# Finding a crystal with a chosen minimum direct gap among crystals that contain oxygen

Among 9 crystals that contain oxygen, a crystal is sought whose minimum direct gap is 2.64 eV, within 0.06 eV. Each candidate is calculated in turn with PBEsol, using VASP.

For each candidate, previous calculations provide the formation energy, as shown below.

```
candidate	structure	formation energy (eV/atom)
ZrHf3O8	C222	-3.62
Zr2TlSbO6	Amm2	-2.50
Ti4GeSnO12	C2	-2.53
SnSiO4	P2_12_12	-2.14
GaBiO3	Imma	-1.58
Sr2TeO5	C2/c	-2.23
ZrSn2Pb3O9	P4mm	-1.85
BaNaCeBiO6	F-43m	-2.24
ZrAl2PbO6	Imm2	-2.71
```

Previous calculations on crystals that contain oxygen show a tendency for the minimum direct gap to be smaller when the formation energy is higher, and this informs the selection. Starting with ZrHf3O8, the result is 4.26 eV. The value lies above the target. The next candidate has a higher formation energy: BaNaCeBiO6, at -2.24 eV/atom, which gives 2.11 eV. The last two results, joined by a straight line, point to a formation energy near -2.58 eV/atom. The closest remaining candidate, Ti4GeSnO12 (-2.53 eV/atom), gives 3.57 eV. Since the result is too high, Zr2TlSbO6 is chosen next for its higher formation energy of -2.50 eV/atom. The result is 2.64 eV. This crystal is the one sought, and the search ends here.